The mean nearest-neighbour distance of crystals that contain selenium and the search for a target value

For a set of 14 crystals that contain selenium, the task is to find one with a mean nearest-neighbour distance of 2.341 Å, within 0.020 Å. Candidates are calculated one by one with SevenNet-l3i5 in SevenNet 0.13.0.

The mean atomic mass is already known for each candidate and is listed in the table below.

| candidate | mean atomic mass (u) |
|---|---|
| Pt3Te4Se2 (Cm) | 139.29 |
| Zn2SeS (P6_3mc) | 60.45 |
| NbCu3SeS3 (R3m) | 57.34 |
| Sr2TiBiSe6 (P4/mmm) | 90.59 |
| GaCuSe2 (I-42d) | 72.80 |
| TaNbSe5 (I4mm) | 95.53 |
| CdSnSeS (R3m) | 85.54 |
| Mg6TeSeO12 (R-3) | 27.22 |
| Sn4SeS3 (C2/m) | 81.25 |
| CaCuSe2 (P4/mmm) | 65.39 |
| BaSrCrBiSe6 (F-43m) | 95.98 |
| ZnCd5Te3Se3 (Cm) | 103.93 |
| Ga2BiSe4 (P4/nnc) | 94.90 |
| Mg3Cd2Te3Se2 (Cm) | 83.85 |

Among crystals that contain selenium, a higher mean atomic mass has mostly come with a larger mean nearest-neighbour distance in earlier results. The search used this to decide which candidate to try. Mg3Cd2Te3Se2 is calculated first, with a result of 2.695 Å. Because this is too high, we move to a lower mean atomic mass and calculate NbCu3SeS3, whose mean atomic mass is 57.34 u. This gives 2.353 Å. This crystal is therefore the one the search was looking for.